Among 13 films that contain aluminium, which one has an ionisation energy equal to 8.390 eV, to within 0.050 eV? We answer this by calculating the ionisation energy of candidates in turn, using PBEsol in GPAW.

The table below gives the band gap of each candidate, taken from earlier calculations.

| candidate | crystal structure | film | band gap (eV) |
|---|---|---|---|
| BaAl2Te4(100) | I422 | 12.7 Å | 1.8 |
| BaAlSiH(11-20) | P3m1 | 8.6 Å | 0.5 |
| AlGaSe3(010) | Cm | 7.6 Å | 1.0 |
| Al2Ga2InAs5(11-20) | R3m | 4.1 Å | 1.7 |
| GaAlAs2(11-20) | R3m | 8.0 Å | 1.0 |
| Al3SbAs2(100) | Imm2 | 10.3 Å | 0.6 |
| Al3AsP2(100) | Imm2 | 5.9 Å | 0.3 |
| AlGa2As3(11-20) | P3m1 | 8.0 Å | 1.0 |
| AlBP2(11-20) | R3m | 7.0 Å | 0.7 |
| AlBAsN(11-20) | R3m | 8.1 Å | 0.6 |
| AlPO4(100) | I-4 | 10.1 Å | 3.9 |
| Al2PN(11-20) | P3m1 | 3.5 Å | 2.6 |
| AlIn4As3P2(100) | C2 | 18.7 Å | 0.9 |

For films that contain aluminium, earlier results indicate that the ionisation energy is mostly higher where the band gap is larger. We let this steer the search.

Starting with AlBP2(11-20), the calculation gives 5.392 eV. The result is below the target. The next candidate should have a larger band gap, and AlPO4(100), at 3.9 eV, gives 8.417 eV. So this is the crystal we were seeking, and no further candidates need be examined.